For Cu2GePbS4 (I-4), the biaxial strain in the (001) plane is varied until the maximum zone-centre phonon frequency without LO shift comes to 334.60 cm⁻¹ within 0.80 cm⁻¹. Runs use UPET with PET-MAD-S 1.6. Each run must use one of the following settings: -2.4, -1.2, 0, +1.2 and +2.4 %.

The search starts at +2.4 % with a result of 326.98 cm⁻¹. The value from the first run, made at an end of the range, is too low. The settings left all lie on one side. The next run uses 0 % and yields 335.03 cm⁻¹. This meets the target 334.60 cm⁻¹ within the tolerance. The search ends here, after two runs.